Tuning the mean nearest-neighbour distance of Sc3InN4 (P2_1/m) by strain along [100] under uniaxial stress

I sought the strain along [100] under uniaxial stress at which the mean nearest-neighbour distance of Sc3InN4 (P2_1/m) comes to 2.2466 Å with a tolerance of 0.0006 Å, running PBE calculations in Quantum ESPRESSO 7.5 at several settings. Calculations are available only at the following settings: -1.5, -0.75, 0, +0.75 and +1.5 %.

At 0 %, the starting point, the result is 2.2454 Å. The search has so far produced a value that is too low. As stretching a crystal usually moves its atoms apart, the setting to try next is +1.5 %. Its result is 2.2484 Å. On a linear estimate from the last two runs, the target lies at about +0.60 %. The next run was therefore at +0.75 %, which is as close as the settings allow, and it gives 2.2469 Å. That is close enough to 2.2466 Å, and the search is complete.